Calculations with PBEsol, carried out in Quantum ESPRESSO 7.5, are used to find the biaxial strain in the (0001) plane that brings the bulk modulus of ZnO (wurtzite) to 147.2 GPa, within 1.0 GPa. The data cover the settings 0, +1.2, +2.4 and +3.6 % and no others.

The search begins at +3.6 %, with a result of 122.8 GPa.

Too low a value at the very first setting, which lies at one end of the range, leaves settings on one side only. Of these, +2.4 % is tried next and gives 131.3 GPa.

The last two runs, joined by a straight line, point to roughly +0.2 %. 0 % is the closest setting available and yields 147.1 GPa.

The search is complete after three runs, since the result lies within the tolerance.